Selecting from crystals that contain niobium by maximum zone-centre phonon frequency without LO shift

To find a maximum zone-centre phonon frequency without LO shift of 363 cm⁻¹ within 20 cm⁻¹ among 11 crystals that contain niobium, candidates are calculated one at a time with PET-OMat-S in UPET.

From earlier calculations, the candidates have the following volumes per atom.

```
candidate      structure  volume per atom (Å³)
NbBiO4             P-4m2                12.846
Ta3Nb4Ru7           P4mm                16.176
HfNb2CN2            Imm2                11.487
NbAl10Mo            P312                15.812
NbAlWC             P-3m1                14.176
HfTi2NbO8           P422                10.497
TaNbN2            Cmc2_1                11.033
Ti2NbMoSi4          Pmm2                15.328
NbInPt      half-Heusler                20.690
NbSbO4              Cmmm                13.911
Ta2NbAsO10            Cm                13.226
```

Previous results for crystals that contain niobium link a larger volume per atom mostly to a lower maximum zone-centre phonon frequency without LO shift, and the choice is based on this. For the first candidate, NbInPt, the maximum zone-centre phonon frequency without LO shift is 179 cm⁻¹. Too low. The next candidate has a smaller volume per atom: Ta3Nb4Ru7, at 16.176 Å³, gives 213 cm⁻¹. Since the result is too low, we turn to a smaller volume per atom and take NbAlWC (14.176 Å³). It gives 638 cm⁻¹. A straight line through the last two results puts the target at a volume per atom of about 15.470 Å³. Of those left, Ti2NbMoSi4 (15.328 Å³) comes nearest and gives 419 cm⁻¹. Linearly, the last two results point to a volume per atom of about 15.623 Å³. Among the remaining candidates, NbAl10Mo (15.812 Å³) is closest. It gives 373 cm⁻¹. This is the crystal sought, and the search ends.